The formation energy of crystals of space group Amm2 that contain lead and the choice of a suitable crystal

From 14 crystals of space group Amm2 that contain lead, a crystal is to be identified whose formation energy is -0.3437 eV/atom, within 0.0300 eV/atom. The formation energy is obtained one candidate at a time from PET-OMat-S calculations in UPET 0.3.1. The values of volume per atom from earlier calculations are collected in the following table.

```
candidate      volume per atom (Å³)
ZnCdCu4Pb2Te8                  31.0
Si2Ge3Pb2C                     23.9
CaZrGa2Pb2                     25.2
Al13Co2Pb                      16.5
Au4SiPbAs2P2                   21.5
Cd3PbSe4                       32.5
SrZrGa2Pb2                     27.3
LaZrGa2Pb2                     25.8
Sn2Pb6Te5Se3                   32.9
BaZrGa2Pb2                     29.1
Sn2Pb4TeSeS4                   29.4
SiGe3SnPb2C                    25.7
Th3Co3SnPb2                    22.0
Mg7PbTe2Se6                    30.3
```

Among crystals of space group Amm2 that contain lead, the formation energy has in earlier results mostly fallen as the volume per atom rises, and the search is guided accordingly.

The first crystal calculated is Si2Ge3Pb2C, with a result of 0.3293 eV/atom. As the value exceeds the target, the next candidate should have a larger volume per atom. This is Cd3PbSe4, at 32.5 Å³, which gives -0.5332 eV/atom. A straight line through the last two results puts the target at a volume per atom of about 30.6 Å³. Of the crystals left, Mg7PbTe2Se6 comes nearest, with 30.3 Å³. It gives -1.0315 eV/atom. The rule of thumb fails for Mg7PbTe2Se6, whose result moved away from the target. The volume per atom is thus not decisive on its own, and further candidates are calculated. As the value falls short of the target, the next candidate should have a smaller volume per atom. This is CaZrGa2Pb2, at 25.2 Å³, which gives -0.2347 eV/atom. The last two results, joined by a straight line, point to a volume per atom of about 25.9 Å³. The nearest candidate left is LaZrGa2Pb2 (25.8 Å³), which gives -0.3200 eV/atom. The search is thus complete: this crystal meets the requirement within the tolerance.